We seek the strain along [001] under uniaxial stress at which Si2GeN4 (P2_1/m) attains a minimum direct gap of 3.97 eV to within 0.02 eV, determining it through r2SCAN+D3(BJ) calculations in VASP. Structural relaxation preceded the calculations and was performed with PBE. It should be kept in mind that the available settings are limited to 0, +0.8, +1.6 and +2.4 %.

The first run, at 0 %, gives 4.20 eV. A value that is too high at the very end of the range leaves only the settings on one side to be tried, and the search accordingly moved to +1.6 %, where the result was 4.03 eV.

On a linear estimate the target lies at about +2.16 %, and at +2.4 %, the nearest setting available, one obtains 3.93 eV. Although the neighbouring settings +1.6 % and +2.4 % bracket the target of 3.97 eV, neither result lies within the tolerance, so no setting meets the requirement. Of the two, +2.4 % comes closest with 3.93 eV, and linear interpolation places the target at about +2.08 %.

For reference, the table below lists every run discussed so far, arranged in the sequence in which it was performed.

| strain (%) | minimum direct gap (eV) |
|---|---|
| 0 | 4.20 |
| 1.6 | 4.03 |
| 2.4 | 3.93 |